### Crystal selection by band gap among crystals of three elements

Among 13 crystals of three elements, a crystal with a band gap of 1.882 eV (tolerance 0.200 eV) is sought. Each candidate is calculated separately with PBE in GPAW. The geometries are those obtained from an earlier relaxation with PBEsol. The following table gives the mean atomic mass of every candidate, which is available in advance.

| candidate | structure | mean atomic mass (u) |
|---|---|---|
| ZnSiAs2 | I-42d | 60.8 |
| Ti3NbO8 | C222 | 30.4 |
| GeSn2C | Pmn2_1 | 80.5 |
| NiBiO3 | R3c | 63.1 |
| Zr5HfN6 | Cm | 59.9 |
| KSbO3 | Pnma | 41.8 |
| ZrTi3O8 | Pmmm | 30.2 |
| ZnSO4 | F-43m | 26.9 |
| BaCd2Sb2 | P-3m1 | 121.1 |
| NaNbO3 | R-3 | 32.8 |
| LaTaO4 | P-4m2 | 64.0 |
| Al4As3P | Pmm2 | 45.5 |
| MgZn2O3 | R3 | 33.8 |

Selection rule, valid for crystals of three elements: a higher mean atomic mass mostly indicates a smaller band gap, according to earlier results.

Starting with Ti3NbO8, the calculation yields a band gap of 0.000 eV. To raise the result, ZnSO4 is chosen, whose mean atomic mass is lower (26.9 u). Its value is 4.497 eV. Since the value exceeds the target, the search moves to a higher mean atomic mass. ZrTi3O8, at 30.2 u, gives 1.878 eV. The value lies within the tolerance around the target of 1.882 eV, so this crystal is the one sought.